## Finding the strain along [0001] under uniaxial stress that gives MgZnO2 (R-3m) a chosen volume per atom

I want to find the strain along [0001] under uniaxial stress at which MgZnO2 (R-3m) has a volume per atom of 9.669 Å³, within 0.006 Å³. For this I use PBE+U+D3(BJ)-ATM in the unnamed code. For this question I work with the settings -2.25, -1.5, -0.75 and 0 % only, because those are the ones at which a run can be done.

At -0.75 % I obtain 9.625 Å³. I have a value that is too low. Because stretching a crystal usually gives it more volume, the next setting to try is 0 %, and it yields 9.665 Å³. This is close enough to the target of 9.669 Å³, and the search ends after two runs.